We want the biaxial strain in the (0001) plane at which the band gap of Li6TeO6 (R-3) comes to 3.10 eV, give or take 0.01 eV. Calculations with PBE in VASP should tell us. The settings available for runs are 0, +1.2, +2.4 and +3.6 %, and only those.

We start at 0 % and get 3.22 eV. Run one was already at the end of the range, and the value was too high. That leaves one direction to go, so the next run used +1.2 %. Result: 3.16 eV.

A straight line through the last two runs reaches the target at about +2.4 %. The nearest available setting is +2.4 %, which gives 3.10 eV. That result is within the tolerance, which wraps up the search after three runs.